The aim is to find, among 11 point defects in crystals that contain carbon, one with a change in volume per atom of -0.64 % to within 0.10 %. Each candidate was calculated in turn with PET-OMAD-S+D3(BJ) in UPET 0.3.1.

The table gives the distance to the site's neighbours of each candidate, taken from earlier calculations.

```
candidate  crystal structure                      defect  mean distance to neighbours (Å)
Ti4GeC3                P-43m  Sb-doped, cell of 32 atoms                           2.5315
Si7Ge6C                   R3   B-doped, cell of 28 atoms                           2.0748
TiSiC2                P6_3mc                      25% Sb                           2.0895
SiSnC2                  P3m1                       25% B                           1.9767
Ta2NbVC2                P3m1                    16.7% Ti                           2.1028
Si5SnC6                   R3   N-doped, cell of 24 atoms                           1.9676
SiC                   P6_3mc   N-doped, cell of 32 atoms                           1.9030
Si7Ge2C3                  Cm  As-doped, cell of 36 atoms                           2.3474
GeC                     P3m1  Ga-doped, cell of 30 atoms                           2.0052
Mg2C            antifluorite  Ag-doped, cell of 24 atoms                           2.4388
GeSiC2                 P-6m2   N-doped, cell of 36 atoms                           1.8018
```

For point defects in crystals that contain carbon, earlier results show that a larger distance to the site's neighbours mostly goes with a larger change in volume per atom. The choice of candidate follows this.

We began with N-doped GeSiC2, which gives -1.69 %.

Since the value falls short, we chose N-doped SiC, with a larger distance to the site's neighbours of 1.9030 Å, and obtained -0.63 %.

This is the crystal sought, so the search ends here.